Screening of crystals of space group Amm2 for a chosen maximum atomic spin moment

This search covers 12 crystals of space group Amm2. It looks for a maximum atomic spin moment of 1.4 μB, within 0.1 μB. Each run is a PBE calculation in VASP for a single candidate. Earlier calculations give the density of states near the Fermi level for every candidate. The table lists them.

```
candidate	DOS within 0.2 eV of the Fermi level (states/eV per atom)
Co2Cu3AgSn2	0.697
GdScSi2	0.625
Zr2VIr3Si3	0.548
Fe5NiGeSn	0.675
Zr3VCN3	0.394
Cr2PI	0.673
MnFeCoPt	0.756
Co9Rh	0.907
Zn2CdNiO4	0.275
Zn2CdCuO4	0.454
IrWO5	0.264
NaLaRu2O6	0.541
```

The choice of candidates relies on earlier results for crystals of space group Amm2. There, the maximum atomic spin moment mostly rises with the density of states near the Fermi level. Those with a higher density of states near the Fermi level mostly have a larger maximum atomic spin moment.

The search starts with IrWO5. The calculated maximum atomic spin moment is 0.0 μB.

The value lies below the target. So the next candidate should have a higher density of states near the Fermi level. Zr3VCN3 is chosen, at 0.394 states/eV per atom. Its result is 0.8 μB.

A straight line through the last two results puts the target at a density of states near the Fermi level of about 0.491 states/eV per atom. Among those left, Zn2CdCuO4 comes nearest, at 0.454 states/eV per atom. It gives 0.5 μB.

With Zn2CdCuO4, the value moved the wrong way. So the density of states near the Fermi level alone does not decide the outcome. Since the value is too low, NaLaRu2O6 follows. Its density of states near the Fermi level of 0.541 states/eV per atom is higher. The calculation gives 0.5 μB.

Since the value is too low, GdScSi2 follows. Its density of states near the Fermi level of 0.625 states/eV per atom is higher. The calculation gives 6.8 μB.

Linear estimate: density of states near the Fermi level of about 0.553 states/eV per atom. Nearest remaining candidate: Zr2VIr3Si3, at 0.548 states/eV per atom. Result: 1.3 μB.

The condition is fulfilled by this crystal. No further candidates are examined.